We have 9 crystals of space group Cmcm. We want one whose band gap is 1.079 eV, give or take 0.100 eV. The band gap comes from PBE0 calculations in VASP, one crystal after another. The crystal structures were relaxed beforehand with r2SCAN.

Each candidate has a known mean atomic mass, as follows:

| candidate | mean atomic mass (u) |
|---|---|
| CrPO4 | 24 |
| VCdO3 | 42 |
| C | 12 |
| BaSe3 | 94 |
| CsCu2Cl3 | 61 |
| GaIn3Te4 | 116 |
| TaVO5 | 45 |
| AlIn3Te4 | 110 |
| MgVO3 | 25 |

Earlier results for crystals of space group Cmcm give a useful rule. A higher mean atomic mass mostly comes with a smaller band gap. So the mean atomic mass guides the choice.

For C, the first candidate, the band gap is 4.799 eV.

Since the result is too high, we choose a crystal with a higher mean atomic mass. This is AlIn3Te4, at 110 u. Its result is 1.373 eV.

Above the target. Next candidate: GaIn3Te4, with a higher mean atomic mass of 116 u. Result: 1.141 eV.

So the search ends with this crystal, close enough to 1.079 eV.